This brief records a search among 16 crystals that contain titanium for a formation energy of -2.98 eV/atom (tolerance 0.10 eV/atom). Each candidate is calculated in turn with ABINIT at the PBEsol level. For each candidate, the mean nearest-neighbour distance has already been calculated. These values are as follows.

```
candidate   structure  mean nearest-neighbour distance (Å)
TiAl2Ag         P-6m2                                 2.78
HfTi2O6            C2                                 1.82
Sr2HfTiO6      P4/mmm                                 2.13
SrTi2PbO6       I-42m                                 2.09
BaSrTiNbO6      F-43m                                 2.15
BaSrTi2O6      P4/mmm                                 2.12
SrMgTi2O6       I-42m                                 2.03
Ti2GeC       P6_3/mmc                                 2.26
ZrTiO4         Pmc2_1                                 1.89
HfTiO4          I-4m2                                 1.97
BaTiO3           P4mm                                 2.08
HfTiPb2O6        I4/m                                 2.11
K2TiCl6         Fm-3m                                 2.58
ZrTiSn2O6      P4/mmm                                 2.14
HfTiAl4         F-43m                                 2.74
Ti2InGe      P6_3/mmc                                 2.60
```

Previous calculations on crystals that contain titanium show that a higher formation energy is mostly found together with a larger mean nearest-neighbour distance. The next candidate is chosen with this in mind.

The search starts with HfTiAl4, and the result is -0.39 eV/atom.

The last value being too high, SrTi2PbO6 follows, with a smaller mean nearest-neighbour distance of 2.09 Å. It returns -2.82 eV/atom.

On a linear estimate from the last two results, a mean nearest-neighbour distance of roughly 2.05 Å is required. The nearest remaining candidate is SrMgTi2O6, at 2.03 Å, which yields -3.04 eV/atom.

With this result inside the tolerance, the crystal is identified and the search stops.